The task: find the strain along [110] under uniaxial stress at which CuO (P4_2/mmc) has a uniaxial stress of -0.151 GPa, within 0.020 GPa. We use PET-MAD-S 1.6 in UPET for each run. Keep the available settings in mind. They are -2, -1, +1 and +2 %, and nothing in between.

The first try is at -1 %, and it gives -0.020 GPa.
With the value too high, we look to what we know: more stretching needs more tensile stress. This points to -2 %, which gives -0.148 GPa.
Good, that is within the tolerance. No more runs are needed.